Finding a suitable density among crystals of space group P3m1 that contain oxygen

Using LDA in VASP, we calculate the density of 11 crystals of space group P3m1 that contain oxygen one at a time until one reaches 8.3 g/cm³, within 0.1 g/cm³.

For every candidate, the mean atomic mass is known in advance and is given in the following table.

| candidate | mean atomic mass (u) |
|---|---|
| Zn5CdS5O | 51.3 |
| Mg2ZnCdO4 | 36.3 |
| MgZn3Cd2O6 | 45.1 |
| Zn5CdS3O3 | 48.6 |
| MgCd3O4 | 53.2 |
| GaCuO2 | 41.3 |
| In2CO | 64.4 |
| ScInO3 | 41.6 |
| GdAlO3 | 46.4 |
| GePbCO | 77.0 |
| La3GdO6 | 67.0 |

For crystals of space group P3m1 that contain oxygen, earlier results indicate that the density is mostly higher where the mean atomic mass is higher. This relation helps in choosing which candidate to try.

We begin with In2CO, for which the calculation gives 6.7 g/cm³. Being below the target, this result leads us to GePbCO, which has a higher mean atomic mass of 77.0 u. The calculation returns 8.3 g/cm³. The search thus ends with this crystal, which matches the target of 8.3 g/cm³ within the tolerance. In total it took two runs.